Search for C (diamond): at what strain along [111] under uniaxial stress is the density equal to 3.594 g/cm³, within 0.008 g/cm³? Each run is an r2SCAN+D4 calculation in the unnamed code. Runs are available only at -2.4, -1.2, 0, +1.2 and +2.4 %.

At 0 %, the first run gives 3.553 g/cm³. The value is too low, and stretching a crystal usually lowers its density. So -2.4 % comes next. It gives 3.631 g/cm³.

A linear estimate from the last two runs puts the target at about -1.3 %. The next run is at -1.2 %, the nearest setting. Result: 3.592 g/cm³. That is close enough to 3.594 g/cm³. Search done after three runs.